For LiBr (rock salt), the pressure is varied until the mean nearest-neighbour distance reaches 2.464 Å, within 0.010 Å. Each value comes from PET-OMAD-S in UPET. Runs are restricted to 0, 5, 10, 15 and 20 GPa, and no other settings can be requested.

Starting at 5 GPa, the result is 2.593 Å. Pressure usually brings the atoms closer together. With the value so far too high, the search continues at 10 GPa, which yields 2.519 Å. From a linear estimate the target lies at about 13.7 GPa. Running at the nearest setting, 15 GPa, yields 2.468 Å. This is within the tolerance, so the search ends.